Search among 9 crystals that contain chromium for a maximum zone-centre phonon frequency without LO shift of 249 cm⁻¹, within 30 cm⁻¹. Each maximum zone-centre phonon frequency without LO shift is calculated separately, with MACE-MPA-0 in MACE 0.3.16. From earlier calculations, the mean nearest-neighbour distance is known for every candidate. It is listed below.

| candidate | structure | mean nearest-neighbour distance (Å) |
|---|---|---|
| Ti2VCrC4 | C2/m | 2.074 |
| CrBiO3 | R3c | 2.088 |
| CrCd2MoO8 | I-4m2 | 1.831 |
| TiCrC2 | R-3m | 2.056 |
| VCrAs2 | P-3m1 | 2.510 |
| Mg2CrMoO8 | I-4m2 | 1.791 |
| CrFeCoNi | Pmm2 | 2.471 |
| Cr2FeSnC | P4/mmm | 2.115 |
| TiVCrN3 | P3m1 | 2.048 |

Among crystals that contain chromium, earlier results link the two properties. When the mean nearest-neighbour distance is larger, the maximum zone-centre phonon frequency without LO shift is mostly lower. The choice follows this.

TiCrC2 is calculated first. It gives 614 cm⁻¹.

Too high. Next comes a crystal with a larger mean nearest-neighbour distance, CrFeCoNi (2.471 Å). Result: 238 cm⁻¹.

The result is within the tolerance. The search ends with this crystal.